The task is to find the strain along [001] under uniaxial stress at which the uniaxial stress of Ga2Au (antifluorite) reaches 0.208 GPa, within 0.060 GPa, using PBEsol calculations in the unnamed code. Runs are possible at -2.4, -1.2, +1.2 and +2.4 % only, so the answer has to be one of these settings.

A first run is made at -2.4 % and gives -0.816 GPa. With the value too low, the choice of the next setting follows from the fact that more stretching needs more tensile stress. It is +1.2 %, with a result of 0.230 GPa. With this value inside the tolerance, the search stops after two runs.